Calculations with LDA in CP2K are used to find which of 9 crystals of two elements has a minimum optical phonon frequency of 46.58 cm⁻¹. Candidates are taken one by one, and a deviation of up to 5.00 cm⁻¹ is accepted.

The known mean atomic masses of the candidates are listed below.

```
candidate          mean atomic mass (u)
GeC (P6_3mc)                         42
SiC (P3m1)                           20
YAl3 (Cu3Au type)                    42
Si3Ge5 (P3m1)                        56
LaHg2 (P6/mmm)                      180
Si2Ge (I-4m2)                        43
SiSn (P3m1)                          73
SnS2 (CdI2 type)                     61
InI (Cmcm)                          121
```

The search relies on a trend seen in earlier results for crystals of two elements. Those with a higher mean atomic mass mostly have a lower minimum optical phonon frequency.

SnS2 is calculated first. The result is 202.70 cm⁻¹. That is too high, so the next candidate has a higher mean atomic mass: LaHg2, with 180 u. It gives 49.14 cm⁻¹. This crystal is the one that was looked for, and the search ends after two runs.